We look among 10 crystals of space group R-3m for one whose effective electron mass is 0.25 mₑ, to within 0.03 mₑ. Each candidate is calculated separately with PBE+D3 in CP2K 2026.2.

Here is the band gap of each candidate, known from earlier calculations:

| candidate | band gap (eV) |
|---|---|
| Cs2ClF | 4.83 |
| LiSbTe2 | 0.48 |
| SrCaI2F2 | 3.36 |
| MgGa2N2 | 1.49 |
| NaAgF2 | 1.44 |
| MgAl2N2 | 0.64 |
| Al4C3 | 1.41 |
| K4CdAs2 | 0.65 |
| SrPbI2F2 | 2.55 |
| LiSbSe2 | 0.58 |

Earlier results for crystals of space group R-3m show that those with a larger band gap mostly have a larger effective electron mass. That guides the choice here.

The first run, for Cs2ClF, gives 0.42 mₑ. Too high. So next a crystal with a smaller band gap: SrCaI2F2, whose band gap is 3.36 eV. It gives 0.79 mₑ. SrCaI2F2 moves us away from the target instead of toward it. The band gap alone does not settle it. We go on searching. Since that is too high, we pick a crystal with a smaller band gap, namely NaAgF2 at 1.44 eV. It gives 0.55 mₑ. Too high, so we go to a smaller band gap: LiSbTe2 (0.48 eV), which gives 0.12 mₑ. Join the last two results with a straight line and the target falls at a band gap near 0.77 eV. We take K4CdAs2, with 0.65 eV, and get 0.23 mₑ. This is the crystal that was sought, with a value matching 0.25 mₑ.